## Exercise: screening crystals that contain zinc by effective electron mass

Among 8 crystals that contain zinc, one with an effective electron mass of 0.5 mₑ, within 0.1 mₑ, is to be found. Candidates are calculated one by one with LDA in GPAW. Before these calculations, the structures were relaxed with a different method, r2SCAN. Before the search, we gather the minimum direct gap of each candidate from earlier calculations into a table.

```json
[
  {"candidate": "ZnPb3Se2S2", "structure": "Cm", "minimum direct gap (eV)": 1.32},
  {"candidate": "Mg3Zn3SeS5", "structure": "P3m1", "minimum direct gap (eV)": 1.63},
  {"candidate": "ZnCdSeS", "structure": "P3m1", "minimum direct gap (eV)": 0.54},
  {"candidate": "ZnCd3Te4", "structure": "Pm", "minimum direct gap (eV)": 0.47},
  {"candidate": "Zn2CdTe3", "structure": "Cmc2_1", "minimum direct gap (eV)": 0.83},
  {"candidate": "ZnCd3Se4", "structure": "Pm", "minimum direct gap (eV)": 0.38},
  {"candidate": "MgZn2Hg2S5", "structure": "Imm2", "minimum direct gap (eV)": 0.87},
  {"candidate": "ZnSO4", "structure": "F-43m", "minimum direct gap (eV)": 4.46}
]
```

We can be guided by a trend seen before in crystals that contain zinc: those with a larger minimum direct gap mostly have a larger effective electron mass.

For the first candidate, Zn2CdTe3, we obtain an effective electron mass of 0.1 mₑ. Too low. We therefore choose ZnSO4, whose minimum direct gap is larger (4.46 eV), and find 0.5 mₑ. Since this crystal meets the target, the search is finished after two runs.